A crystal with the wanted density among crystals of space group P31m

This search covers 13 crystals of space group P31m. The aim is a density of 4.7 g/cm³, within 0.1 g/cm³, calculated with PBEsol in the unnamed plane-wave code, one crystal after another. Each candidate comes with a known mean atomic mass, as follows:

```
candidate      mean atomic mass (u)
GaIn5P6                        69.1
Mg3ZnCd2Se3S3                  58.0
Ta5NbC3                       114.9
Sc2AlGa3As6                    64.6
B6PN5                          13.8
Zn6Te3Se2S                     80.4
Zn2CdSn3Se3S3                  77.7
Si2SnC                         46.7
B6Sb5P                         58.7
Al5InAs6                       58.3
MgCd3Cu2O6                     48.7
Al3Ga2InP6                     43.4
Al2GaIn3N6                     46.0
```

The choice follows a trend from earlier results: in crystals of space group P31m, the mean atomic mass and density mostly rise together, so a higher mean atomic mass points to a higher density.

First candidate: Sc2AlGa3As6. Its density comes out at 4.4 g/cm³.

The result lies below the target. Next is GaIn5P6, whose mean atomic mass is higher (69.1 u), and it yields 4.7 g/cm³.

This is the crystal we want, and the search ends.